## Finding the biaxial strain in the (001) plane that gives Al (fcc) a target density

This workflow looks for the biaxial strain in the (001) plane that brings the density of Al (fcc) to 2.82 g/cm³, with a tolerance of 0.01 g/cm³. The calculations use PBEsol in the unnamed plane-wave code. No run can be made at settings other than -1, 0, +1 and +2 %.

A first run is made at 0 %. It gives 2.77 g/cm³.

A result that is too low can be corrected with a known relation, namely that stretching a crystal usually lowers its density. Following it, the search continues at -1 %, which gives 2.81 g/cm³.

The target of 2.82 g/cm³ is reached at -1 %, where the result is 2.81 g/cm³.